Out of 10 crystals that contain oxygen, we want the one with a density of 5.9 g/cm³, within 0.1 g/cm³. Candidates are calculated in turn with PBE, using the unnamed plane-wave code.

Here is the mean atomic mass of every candidate, which we know beforehand.

```
candidate          mean atomic mass (u)
Sc3In5N4O4 (P1)                   51.81
MgZn3O4 (Pm-3m)                   35.56
Si3O2 (P-4m2)                     23.25
In2GeO3 (P4/mmm)                  58.38
MgCd2O3 (I4/mmm)                  49.52
MgNb2O5 (Cmcm)                    36.26
BaO (rock salt)                   76.66
Si2O (Fmmm)                       24.06
SrO (zinc blende)                 51.81
GaBi2O3 (P-4m2)                   89.28
```

Among crystals that contain oxygen, a higher mean atomic mass has mostly gone with a higher density in earlier results. That guides which candidate we try.

1. We start with Si2O: 2.5 g/cm³.
2. That is too low, so the next pick has a higher mean atomic mass: BaO, at 76.66 u. It gives 5.9 g/cm³.

That matches the target 5.9 g/cm³ within the tolerance, so this is the crystal we wanted.